Search across 13 crystals of three elements. Target formation energy: -3.7428 eV/atom ± 0.2000 eV/atom. Each candidate is run with LDA in CP2K.

Volume per atom of the candidates, from earlier calculations:

```
candidate	structure	volume per atom (Å³)
Zr3TiO8	P-43m	10.484
InBAs2	P3m1	19.812
ZrSnO4	I4_1/a	11.074
GaIn3Se4	I-42m	24.786
ZnSiN2	P3m1	10.212
Ge3SO6	Cmcm	14.128
LaGaO3	R-3c	11.536
Bi3SbSe6	R3m	26.824
Ga3AlAs4	Cm	22.233
YAlO3	cubic perovskite	9.588
BiSbTe2	P3m1	32.095
Al2SbAs	P-4m2	25.250
Si8Sn5C	R3m	22.536
```

For crystals of three elements, a larger volume per atom has mostly gone with a higher formation energy in earlier results. That trend steers the selection. LaGaO3 is run first and gives -2.9797 eV/atom. Result too high. Next candidate ZnSiN2, volume per atom 10.212 Å³, smaller than before. Result -0.8286 eV/atom. ZnSiN2 moves away from the target despite its volume per atom. The rule of thumb is only rough. Result too high. Next candidate YAlO3, volume per atom 9.588 Å³, smaller than before. Result -3.6082 eV/atom. Target met. This crystal ends the search after three runs.